The aim is to find the biaxial strain in the (0001) plane that brings the volume per atom of Ti4CN3 (R-3m) to 8.90 Å³ within 0.03 Å³, using PET-OMAD-S calculations performed in UPET 0.3.1. The available runs are restricted to the settings -4.5, -3, -1.5 and 0 %.

At 0 %, the first run yields 9.42 Å³. It is known that stretching a crystal usually gives it more volume. With the present value too high, the appropriate next setting is -3 %, and it gives 9.07 Å³. Drawing a straight line through the two most recent results gives about -4.5 % for the target. The run at -4.5 %, the nearest available setting, gives 8.89 Å³. This lies within the tolerance, and the search is complete after three runs.